The question addressed is which of 16 crystals that contain aluminium reaches a mean nearest-neighbour distance of 2.0639 Å, within 0.0200 Å. The mean nearest-neighbour distance is obtained candidate by candidate from PET-MAD-S 1.6 calculations in UPET 0.3.1.

Known values of the mean atomic mass are listed for each candidate in the table below.

| candidate | structure | mean atomic mass (u) |
|---|---|---|
| AlIn3SbP3 | Aem2 | 73 |
| AlInP2 | Cm | 51 |
| GaAl3N4 | Cc | 26 |
| Al4RhRu3 | Im-3m | 64 |
| Al2GaCl9 | P-3m1 | 37 |
| ZrAl | P4/mmm | 59 |
| AlInBAs3 | Cm | 63 |
| AlCuSe2 | I-42d | 62 |
| Al3InP3N | Pmm2 | 38 |
| Sc5AlN6 | P2/m | 28 |
| AlWC2 | P3m1 | 59 |
| AlGa5As2N4 | P3m1 | 48 |
| Y2Sc5AlN8 | P4/mmm | 34 |
| ZrAlNi | P-62m | 59 |
| Al2SbAs | Pmm2 | 63 |
| Al3NiRu2 | Pmmm | 57 |

Earlier results for crystals that contain aluminium show that those with a higher mean atomic mass mostly have a larger mean nearest-neighbour distance. This guides the choice of candidates.

The first calculation, for Al2SbAs, gives 2.5313 Å. As the result exceeds the target, the next candidate should have a lower mean atomic mass. Al2GaCl9, at 37 u, is chosen and yields 2.3310 Å. The value is above the target. A lower mean atomic mass is therefore sought, and GaAl3N4 (26 u) is calculated next, giving 1.8936 Å. A straight line through the last two results puts the target at a mean atomic mass of about 30 u. Of the remaining candidates, Sc5AlN6 comes closest, at 28 u, and gives 2.1814 Å. The screening stops here without a result. Taken together, the computed values and the selection rule indicate a mean atomic mass between 26 u and 28 u for the wanted crystal, and none of the candidates still untried lies in that range. The value closest to the target of 2.0639 Å was 2.1814 Å, obtained for Sc5AlN6.